Among 14 crystals that contain gallium, I looked for one with a longitudinal speed of sound of 7.290 km/s within 0.200 km/s, calculating the longitudinal speed of sound with MACE-MPA-0 in MACE for one candidate at a time.

The candidates and their known mean atomic masses are shown in the table below.

| candidate | mean atomic mass (u) |
|---|---|
| Li2GaInO4 (C2/m) | 33 |
| Ga2InCuO4 (P-6m2) | 48 |
| Sc3Ga2InN6 (Cm) | 39 |
| GaCuHg2Se3S (Cc) | 100 |
| ZnGaFe6 (P2/m) | 59 |
| Ga5Sb2AsN2 (C2) | 70 |
| Al3Ga4As6P (I-4m2) | 60 |
| YSc4GaN6 (P2/m) | 35 |
| GaIn2Tl2Sb5 (Imm2) | 132 |
| Ga6P5N (P31m) | 49 |
| Al2GaIn3Sb4As2 (C2) | 92 |
| Sc2AlGaO6 (Cm) | 28 |
| GaIn2Sb3 (P3m1) | 111 |
| GaB3P4 (P-43m) | 28 |

For crystals that contain gallium, previous results indicate that the longitudinal speed of sound is mostly lower when the mean atomic mass is higher. This guided my selection.

I started the search with Li2GaInO4, whose longitudinal speed of sound came out as 5.693 km/s. The result lies below the target, which calls for a lower mean atomic mass. I took Sc2AlGaO6, at 28 u, and its calculation gave 7.375 km/s. This crystal is therefore the one I was looking for.